### Selecting a crystal by band gap among crystals that contain indium

Which of 13 crystals that contain indium has a band gap of 2.6 eV, within 0.1 eV? The band gap is calculated with LDA in GPAW, one candidate at a time. r2SCAN was used beforehand to relax the crystal structures. Each candidate's mean atomic mass is known beforehand and shown in the table below.

| candidate | mean atomic mass (u) |
|---|---|
| AlInO3 (R-3) | 38 |
| ScAl2InSe6 (Cm) | 69 |
| Ga5InSbAs5 (P3m1) | 80 |
| In3Cu (P6_3/mmc) | 102 |
| Al2Ga3InSb3N3 (P31m) | 65 |
| AlIn3Cu4O8 (P2/m) | 47 |
| Sc2GaInS6 (R3) | 47 |
| InAg3 (Cu3Au type) | 110 |
| InAgS2 (I-42d) | 72 |
| Al3Ga2InSb6 (Pm) | 89 |
| YSc2InN4 (Pmm2) | 44 |
| InBiS2 (P2_1/m) | 97 |
| In6SbAsP4 (C222) | 84 |

Guiding the choice here is a trend from earlier results for crystals that contain indium, in which a higher mean atomic mass mostly comes with a smaller band gap.

Starting with InAg3, the band gap comes out as 0.0 eV. Too low. Next comes AlInO3, whose mean atomic mass is lower at 38 u, and it gives 2.6 eV. This matches the target of 2.6 eV within the tolerance, and after two runs the crystal sought has been found.